Finding the thickness of a film with (110) faces at which ZnS (zinc blende) reaches a target electron affinity

Using GPAW 26.7.0 with revPBE+D3, we search for the thickness of a film with (110) faces that gives ZnS (zinc blende) an electron affinity of 3.52 eV, accepting any result within 0.02 eV of this value. The structures used here were not relaxed in the present calculations but had previously been relaxed with PBE. Runs are available at 3.8, 5.8, 7.7 and 9.6 Å and at no other setting.

A first calculation at 9.6 Å gives a value of 3.56 eV. With the first run placed at the outermost setting and its result above the target, every remaining candidate lies on one side. The next step is 7.7 Å, and it gives 3.52 eV. The target of 3.52 eV is thus met within the tolerance, which concludes the search.